At which strain along [001] under uniaxial stress does the maximum zone-centre phonon frequency without LO shift of AlRu (CsCl type) reach 303.55 cm⁻¹, within 0.50 cm⁻¹? We answer this with PBE calculations in CP2K. Calculations are available only at -2.4, -1.2, 0 and +2.4 %.

At 0 %, the result is 305.45 cm⁻¹. The result lies above the target. To find the direction, we calculate at -1.2 % and obtain 309.30 cm⁻¹. The direction was wrong. On the opposite side, at +2.4 %, the result is 303.66 cm⁻¹. The result lies within tolerance, so the search stops after three runs.